# How the pressure controls the lattice parameter c of Si3GeC2 (P3m1)

For Si3GeC2 (P3m1), the lattice parameter c depends on the pressure. The aim is a lattice parameter c of 21.00 Å, within 0.01 Å. We calculate it with rev-vdW-DF2 in VASP. Calculations are available only at the following settings: 0, 0.5, 1 and 1.5 GPa.

A first calculation at 0 GPa yields 21.10 Å. So far the result is too high. It is known that pressure usually shortens the lattice parameters. The search therefore moves to 1 GPa. The value there is 20.91 Å. A straight line through the last two runs reaches the target at about 0.53 GPa. The nearest available setting is 0.5 GPa. It gives 21.00 Å. The result is close enough to 21.00 Å. The search is complete after three runs.